The search covers 8 crystals that contain hafnium, with a target density of states near the Fermi level of 0.335 states/eV per atom and a tolerance of 0.010 states/eV per atom. Calculations are made with PBEsol in SIESTA, one candidate at a time. Prior to these calculations, the structures had been relaxed with PBE+D3(BJ).

Known values of the mean atomic mass for all candidates are as follows.

```
candidate  structure  mean atomic mass (u)
HfSnP2Cl2         Pm                  71.7
HfTaTe4         P2/m                 145.0
HfSnS4          C2/m                  70.9
HfSnSe4         P2/m                 102.2
HfSnP2Br2         Pm                  86.5
ZrHfVTe6        P3m1                 120.7
HfSnP2I2          Pm                 102.2
ZrHfVSe6        P3m1                  88.3
```

Earlier results for crystals that contain hafnium show that those with a higher mean atomic mass mostly have a higher density of states near the Fermi level. This is used to guide the choice of candidates.

First, ZrHfVTe6 is calculated. Its density of states near the Fermi level is 0.490 states/eV per atom. The result is too high. ZrHfVSe6, whose mean atomic mass is lower at 88.3 u, follows and gives 0.332 states/eV per atom. The search among the crystals ends here, since this one fulfils the condition.